## Exercise: choosing from crystals of space group P3m1 that contain selenium by band gap

Out of 12 crystals of space group P3m1 that contain selenium, the aim was to find one with a band gap of 0.63 eV, allowing 0.07 eV. Candidates were calculated one after another with HSE06@PBE in GPAW. All crystal structures had been relaxed beforehand with PBE.

Before any runs were made, the mean atomic mass of every candidate was available, and the table listed it.

| candidate | mean atomic mass (u) |
|---|---|
| Sr3GeSe | 83 |
| Zn3Cd5SeS7 | 66 |
| Ge2SnTeSe2 | 92 |
| Mg2Zn4SeS5 | 46 |
| Sr3SiSe | 74 |
| ZnCdSe2 | 84 |
| MgZn3Se4 | 67 |
| MgHgSe2 | 96 |
| GeSn2Te2Se | 107 |
| Mg2Hg4SeS5 | 91 |
| CdPbSe2 | 119 |
| Sr3SnSe | 92 |

For crystals of space group P3m1 that contain selenium, earlier results indicated that a higher mean atomic mass mostly went with a smaller band gap. We used this to choose among the candidates. A first run was made for Zn3Cd5SeS7, giving 1.50 eV. Since the last result was too high, a candidate with a higher mean atomic mass was taken. For Ge2SnTeSe2 (92 u), 0.62 eV was obtained. The value was close enough to 0.63 eV, and the search stopped with this crystal.